# Minimum direct gap of Ga3InSe2S2 (P3m1) as a function of strain along [1-100] under uniaxial stress

Which strain along [1-100] under uniaxial stress brings the minimum direct gap of Ga3InSe2S2 (P3m1) to 1.65 eV? We accept results within 0.02 eV. Each run is done with the unnamed plane-wave code at the r2SCAN+D4 level. Runs are only possible at -3, -1.5, 0, +1.5 and +3 %.

The first run, at +1.5 %, gives 1.39 eV.

Too low so far. We do not yet know which way to move, so we test -1.5 %. This gives 1.65 eV.

That is within the tolerance of the target. The search ends here.